## A crystal with the wanted change in volume per atom among point defects in crystals that contain tellurium

Goal: find a crystal among 11 point defects in crystals that contain tellurium with a change in volume per atom of −2.541 % ± 0.100 %. Each candidate gets its own r2SCAN run in the unnamed plane-wave code.

Earlier calculations give the distance to the site's neighbours of every candidate, listed below.

| candidate | crystal structure | defect | mean distance to neighbours (Å) |
|---|---|---|---|
| CdTe | P3_121 | Hg-doped, cell of 24 atoms | 2.88 |
| Cu2HgSiTe4 | I-42m | Bi-doped, cell of 40 atoms | 3.04 |
| In2CdTe4 | I-4 | Ga-doped, cell of 35 atoms | 2.70 |
| Mg2AlAgTe4 | I-42m | Sb-doped, cell of 40 atoms | 2.76 |
| BeTe | zinc blende | 6.25% S | 2.19 |
| CrTe | NiAs type | 5.56% Br | 2.94 |
| GaInTe2 | P4/mmm | 25% Pb | 3.13 |
| Mg2InAgTe4 | I-42m | Ge-doped, cell of 32 atoms | 2.76 |
| MgCu2GeTe4 | I-42m | 5% As | 2.42 |
| Cs2MnTe2 | C2/c | K-doped, cell of 30 atoms | 3.95 |
| MgZn2Te2Se | Cm | 16.7% Cl | 2.82 |

Among point defects in crystals that contain tellurium, a larger distance to the site's neighbours has mostly gone with a larger change in volume per atom in earlier results, so the search uses that as a guide. The first run is for GaInTe2 with 25% Pb: 2.361 %. Too high. Going to a smaller distance to the site's neighbours, I picked MgCu2GeTe4 with 5% As (2.42 Å), which gives −1.379 %. The last two results, joined by a straight line, point to a distance to the site's neighbours of about 2.20 Å. Among the candidates left, BeTe with 6.25% S is nearest, with 2.19 Å, and gives −2.543 %. So this crystal is the one, and no further candidates need checking.